**Crystals of space group Pmn2_1 selected by minimum direct gap**

Calculations with HSE06@PBE in GPAW 26.7.0, carried out for one candidate at a time, are used to find which of 15 crystals of space group Pmn2_1 has a minimum direct gap of 2.6 eV within 0.2 eV. The crystal structures were relaxed beforehand with rev-vdW-DF2. For each candidate, the mean atomic mass is available in advance:

```
candidate  mean atomic mass (u)
SnPbTeSe                 133.12
MgGeF4                    28.82
GeSnPI                    87.30
Ge2NCl                    48.68
SiSnTe2F2                 73.33
CdSnTeSe                 109.42
W2TeS3                    98.58
W2TeSe3                  122.03
Ge2IN                     71.54
MgSnF4                    36.50
SiSnSe2F2                 57.12
SiSnS2F2                  41.49
SnO                       67.35
In2NCl                    69.77
MgPbF4                    51.25
```

The choice of candidates rests on a trend seen in earlier results for crystals of space group Pmn2_1, where a higher mean atomic mass mostly comes with a smaller minimum direct gap.

The first candidate is SiSnTe2F2, with a minimum direct gap of 1.1 eV.

The value lies below the target. The search therefore moves to SiSnS2F2, with a lower mean atomic mass of 41.49 u, and obtains 2.6 eV.

The result matches the target of 2.6 eV within the tolerance, so this is the crystal that was looked for.